## Finding the biaxial strain in the (0001) plane that gives Si2Ge (P-3m1) a chosen density

This section describes a search for the biaxial strain in the (0001) plane that brings the density of Si2Ge (P-3m1) to 3.45 g/cm³, within a tolerance of 0.01 g/cm³. All runs used r2SCAN in GPAW. Runs could be performed only at -2, -1, 0, +1 and +2 %.

A first run at -2 % gives 3.50 g/cm³.

Our value is too high. We know that stretching a crystal usually lowers its density, so the next setting to try is -1 %, and it yields 3.44 g/cm³.

This is within the tolerance, so the search is complete.